Selection of films that contain yttrium by density of states near the Fermi level

The search looked for a density of states near the Fermi level of 0.741 states/eV per atom, within 0.020 states/eV per atom, among 11 films that contain yttrium. Each candidate was calculated in turn in the unnamed plane-wave code at the r2SCAN level.

Values of mean nearest-neighbour distance from earlier calculations were available for all candidates and are given below.

```
candidate	crystal structure	film	mean nearest-neighbour distance (Å)
YNi2B2C(100)	I4/mmm	5.3 Å	1.82
Y2Ni2Ge(100)	Immm	4.1 Å	2.48
YTaC2(10-10)	R-3m	5.6 Å	2.10
YCu(110)	CsCl type	12.1 Å	2.88
YNi(001)	–	11 Å, Ni at the surface	2.60
LaY(11-20)	R3m	3.7 Å	3.43
YB6(111)	Pm-3m	9.3 Å	1.80
YNbN2(11-20)	P6_3/mmc	4.7 Å	2.05
YMgAg(10-10)	P-62m	19.6 Å	2.91
YNi2Si2(100)	I4/mmm	7.9 Å	2.37
Y4AlNi3(001)	–	11 Å, Al at the surface	2.63
```

The search was guided by a trend seen earlier for films that contain yttrium: where the mean nearest-neighbour distance was larger, the density of states near the Fermi level was mostly higher as well.

1. YNi2Si2(100) was calculated first. Its density of states near the Fermi level was 0.623 states/eV per atom.
2. To raise the value, Y2Ni2Ge(100) was calculated next, its mean nearest-neighbour distance being 2.48 Å and thus larger. The result was 0.738 states/eV per atom.

With this result the crystal sought was found, and no further candidates were calculated.